### Choosing from crystals that contain tellurium on the basis of band gap

This entry seeks a crystal with a band gap of 0.36 eV, within 0.07 eV, among 11 crystals that contain tellurium. Each candidate is calculated in turn with mBJ, using VASP 6.6.1. The calculations start from structures relaxed beforehand with PBEsol. The mean atomic mass of each candidate is already known and is listed below.

```
candidate           mean atomic mass (u)
TeSe2 (C2)                          95.2
HfTeO4 (Cmmm)                       61.7
ZnCd3Te2Se2 (Pm)                   102.0
Sn2Pb2Te3Se (C2/m)                 139.2
K2HgSnTe4 (I-42m)                  113.5
Pb2TeSe (P4/mmm)                   155.2
Ag4TeO5 (P-1)                       63.9
Zn2TeS (P3m1)                       72.6
Zn4Te2SeS (C2)                      78.5
Pb4Te3Se (Pm-3m)                   161.3
ZnBeTeSe (P3m1)                     70.2
```

For crystals that contain tellurium, earlier calculations indicate that the band gap is mostly smaller where the mean atomic mass is higher. The selection of candidates follows this trend.

The first candidate is Sn2Pb2Te3Se, with a band gap of 0.45 eV. The result exceeds the target. The next candidate is therefore Pb2TeSe, whose mean atomic mass is higher at 155.2 u, and it yields 0.49 eV. Pb2TeSe does not follow the expected tendency: its result moves away from the target, so factors other than the mean atomic mass play a part. With the result above the target, Pb4Te3Se follows, having a mean atomic mass of 161.3 u, which is higher. Its result is 0.42 eV. This crystal meets the target within the tolerance and is the one sought, found after three runs.